### A wanted volume per atom for CoBiO3 (P4mm): finding the right pressure

Here it is shown how the pressure can be found at which the volume per atom of CoBiO3 (P4mm) equals 11.0 Å³ to within 0.1 Å³. Each run is a calculation with PBEsol in VASP. Calculations can be run only at the following settings: 0, 3, 6, 9 and 12 GPa.

The search is started at 0 GPa, where 11.2 Å³ is obtained.

A value that is too high has been obtained. As pressure lowers the volume per atom, the next run is made at 3 GPa. This run yields 10.9 Å³.

The result is close enough to the target, 11.0 Å³, and no further runs are needed. In total, two runs were made.

By interpolation between the runs, a value of exactly 11.0 Å³ is expected at about 2.00 GPa.